### Matching a set maximum zone-centre phonon frequency without LO shift within crystals that contain strontium

Which of the 11 crystals that contain strontium reaches a maximum zone-centre phonon frequency without LO shift of 810.3 cm⁻¹, within 30.0 cm⁻¹, follows from calculations with WC in SIESTA 5.4.2, run for one candidate at a time.

The following table gives the volume per atom of each candidate from earlier calculations.

| candidate | structure | volume per atom (Å³) |
|---|---|---|
| SrCaAsBr | P4/mmm | 28.59 |
| SrCaPI | P4/mmm | 30.19 |
| BaSrHf2O6 | Fm-3m | 14.08 |
| SrS | rock salt | 26.78 |
| SrCaPCl | P4/mmm | 26.40 |
| Sr2ZrPbO6 | P4/mmm | 14.77 |
| Sr3Bi2O8 | R-3m | 16.88 |
| SrCaPBr | P4/mmm | 27.73 |
| Sr2HfSnO6 | I4/m | 13.45 |
| SrSi2 | P4_332 | 23.07 |
| SrC2 | P-1 | 18.64 |

In earlier results for crystals that contain strontium, the maximum zone-centre phonon frequency without LO shift is mostly lower when the volume per atom is larger. The candidates are chosen with this in mind.

Sr3Bi2O8 comes first and gives 700.0 cm⁻¹. The result falls short of the target. The search moves to a smaller volume per atom and takes Sr2ZrPbO6 (14.77 Å³), which gives 783.7 cm⁻¹. This crystal meets the target of 810.3 cm⁻¹, so no further candidate follows.